This section reports on a search among 8 crystals of space group P3m1 for one with a band gap of 3.771 eV, with a tolerance of 0.200 eV. Each candidate is calculated in turn with PBEsol in SIESTA. Structural relaxation had been carried out in advance with r2SCAN, and the resulting geometries were used as given.

For all candidates the mean atomic mass is available in advance. The values are as follows.

| candidate | mean atomic mass (u) |
|---|---|
| TiGa2Ag | 74 |
| TiAl2Ag | 52 |
| SiC7 | 14 |
| LaYIn2O6 | 55 |
| Mg4TiSiO8 | 22 |
| TaNb2MoC2 | 81 |
| Al3B5N8 | 15 |
| TiIn2Ag | 96 |

The choice among the candidates draws on earlier results for crystals of space group P3m1, in which those with a higher mean atomic mass mostly have a smaller band gap. The search started from LaYIn2O6, for which the calculated band gap is 1.485 eV. The last result is too low, so a crystal with a lower mean atomic mass was taken next: Al3B5N8, with a mean atomic mass of 15 u. It gave 3.791 eV. This crystal meets the requirement, and the search is accordingly closed.